A wanted density for ZnS (P6_3mc): finding the right biaxial strain in the (0001) plane

At which biaxial strain in the (0001) plane does the density of ZnS (P6_3mc) come to 4.270 g/cm³, within 0.009 g/cm³? This is found out here by a series of calculations with AM05, carried out in SIESTA 5.4.2. It should be kept in mind that runs are possible at -1.6, -0.8, 0, +0.8 and +1.6 % and at no other settings.

First, the calculation is run at 0 %, giving 4.223 g/cm³. A value that is too low has been obtained. As stretching a crystal usually lowers its density, the next run is made at -0.8 %. This run yields 4.266 g/cm³. The difference from the target, 4.270 g/cm³, is now within the tolerance, so the search can be ended.